## Search among crystals that contain indium for a set Young's modulus

This entry records a search among 12 crystals that contain indium for one with a Young's modulus of 257.11 GPa, within 8.00 GPa. Candidates are calculated one after another with PET-OMat-S, using UPET 0.3.1. The formation energy of each candidate, known from earlier calculations, is listed below.

```
candidate	structure	formation energy (eV/atom)
AlGa4InAs3P3	P1	-0.3573
Sc3Al3In2N8	C2/m	-1.0117
Mn2InNi4Sb	R-3m	-0.1309
Y6ScInN8	R-3m	-1.5399
InAuPd2	P3m1	-0.0842
Al2GaInSb4	P-4m2	-0.1265
AlGa2In9N12	P31m	-0.1198
AlGaIn3As4P	Cm	-0.2989
Y2Sc2AlInN6	Cm	-1.2956
In2Rh	P4/mmm	-0.3105
LaInAs	I4_1md	-0.7312
Y3AlIn2N6	P31m	-0.9630
```

In earlier results for crystals that contain indium, those with a higher formation energy have mostly had a lower Young's modulus. This trend, which holds for crystals that contain indium, is used to guide the choice.

The first candidate is AlGaIn3As4P, with a Young's modulus of 77.48 GPa. Too low, so Y2Sc2AlInN6 is chosen next for its lower formation energy of -1.2956 eV/atom. Its result is 253.93 GPa. This crystal is therefore the one that was looked for, and no further candidates need checking.